At what biaxial strain in the (110) plane is the volume per atom of GaN (zinc blende) equal to 11.433 Å³, within 0.030 Å³? rMS-RPBEl calculations in VASP 6.6.1 give the answer. The available settings are -3, -2, -1 and 0 %, and no others can be run.

At 0 % the result is 11.508 Å³. −2 % comes next, because stretching a crystal usually gives it more volume and the value so far is too high. It gives 11.180 Å³. Since the target falls between −2 % and 0 %, a run at −1 % follows. It gives 11.345 Å³. The search ends without a match. The target of 11.433 Å³ falls between the results for −1 % and 0 %, which are adjacent settings, and both miss the tolerance. 0 % comes closest at 11.508 Å³. Linear interpolation puts the target near −0.5 %.

Below are the runs in sequence, as described above.

```
strain (%),volume per atom (Å³)
0,11.508
-2,11.180
-1,11.345
```